## Finding the share of Si replaced by Ge that gives W2MoSi6 (C222) the wanted density

To find out which share of Si replaced by Ge brought the density of W2MoSi6 (C222) to 9.2 g/cm³ (within 0.1 g/cm³), I did a series of calculations in VASP 6.6.1 with PBEsol. The set of settings open to calculation was 0, 16.7, 50, 83.3 and 100 %, and nothing else.

The first run, at 50 %, gave 10.0 g/cm³.

The value was above the target, but a single run gave no direction, so I tried 100 % as well. That gave 11.1 g/cm³.

From a linear estimate based on the last two runs, the target lay at about 14 %. I used 16.7 %, the nearest setting available, and got 9.2 g/cm³.

With that run inside the tolerance, the search was complete after three runs.